Share of Mg replaced by Pb as a control on the volume per atom of CaMgGe (half-Heusler)

We ask at which share of Mg replaced by Pb the volume per atom of CaMgGe (half-Heusler) reaches 30.46 Å³, within 0.30 Å³, and answer this with PBE calculations in the unnamed code. It should be kept in mind that the calculations were restricted to 0, 25, 50, 75 and 100 %.

We begin at 25 %, where the calculation yields 27.26 Å³. That falls short of the target. To learn which way the value moves, a second run is made at 50 %, yielding 28.47 Å³. The last two runs, joined by a straight line, point to roughly 91 %. At 100 %, the closest setting available, the value is 31.02 Å³. The target lies between the results at 50 % and 100 %, so the next run is at 75 %, between the two. It gives 29.69 Å³. The search ends without a suitable setting. The target, 30.46 Å³, falls between the results for 75 % and 100 %, two adjacent settings, and neither lies within the tolerance. The nearer result is that of 100 %, at 31.02 Å³. Interpolating linearly between them suggests the target would be reached near 89 %.